**Finding the biaxial strain in the (0001) plane that gives WS2 (P6_3/mmc) a chosen volume per atom**

In this example we want to find the biaxial strain in the (0001) plane at which the volume per atom of WS2 (P6_3/mmc) comes to 16.85 Å³, within 0.06 Å³. We answer this with calculations using PBE+D3(BJ) in VASP. Only -2, -1, 0, +1 and +2 % are available as settings for the runs, and any answer must be chosen from among them.

A first run at 0 % gives us 17.41 Å³. Since the result so far is too high and since stretching a crystal usually gives it more volume, the sensible next step is -2 %. Running it gives 16.83 Å³. The result lies within the tolerance, which means the search is finished. Reaching 16.85 Å³ took two runs.